Which of 11 crystals that contain terbium has a formation energy of -2.83 eV/atom, within 0.10 eV/atom? The formation energy is calculated with PBE+U in VASP 6.6.1, one candidate at a time.

For each candidate, the volume per atom from earlier calculations is as follows.

```
candidate	structure	volume per atom (Å³)
TbMn6AgO8	R3	12.94
TbNiO3	Pnma	11.04
Eu2Tb3CuBi3	P6_3/mcm	29.52
TbErFe2O6	P1	12.76
BaTb2Co2O7	C2/m	12.44
BaTb2Mn2O7	C2/m	13.10
Gd2TbPd	Pnma	28.72
TbFeGe2O7	C2/m	12.85
Gd2Tb3Pt3	P6_3/mcm	24.61
EuTb2Zn11	Immm	18.61
BaTbMn2O5	P4/nmm	13.62
```

Earlier results show a pattern for crystals that contain terbium. Those with a larger volume per atom mostly also have a higher formation energy, which guides the next pick.

Calculated first, Gd2TbPd has a formation energy of -0.43 eV/atom. The result exceeds the target, so the search moves to a smaller volume per atom: BaTb2Mn2O7 (13.10 Å³) yields -3.04 eV/atom. On a straight line through the last two points, the target lies near a volume per atom of 14.36 Å³. BaTbMn2O5 (13.62 Å³) is nearest and yields -2.82 eV/atom. The match to -2.83 eV/atom identifies this crystal as the one sought. Three runs were made in all.